Ga4SeS3 (single layer): band gap against strain along the line at right angles to a shortest lattice vector under uniaxial stress

Question: at which strain along the line at right angles to a shortest lattice vector under uniaxial stress does the band gap of Ga4SeS3 (single layer) reach 2.232 eV, within 0.010 eV? Calculations with LDA in GPAW answer it. Runs are possible only at -1.6, -0.8, 0, +0.8 and +1.6 %.

The first run, at 0 %, gives 2.385 eV.

This is above the target. With a single run the direction is unclear, so +1.6 % is tried next: 2.229 eV.

The result is within tolerance, which ends the search after two runs.

An interpolation between runs gives about +1.569 % for exactly 2.232 eV.